### Finding the biaxial strain in the (0001) plane that gives GeSiC2 (R3m) a desired density

At which biaxial strain in the (0001) plane does the density of GeSiC2 (R3m) come to 4.13 g/cm³, within 0.01 g/cm³? We settle this by calculations with GFN1-xTB in tblite. Calculations are available only at the following settings: 0, +0.8, +1.6 and +2.4 %.

We begin at 0 % and obtain 4.24 g/cm³. With the result too high, we can rely on a simple physical fact: stretching a crystal usually lowers its density. The setting that this suggests next is +1.6 %, and it gives 4.13 g/cm³. The result lies within the tolerance of the target value, so no further runs are needed.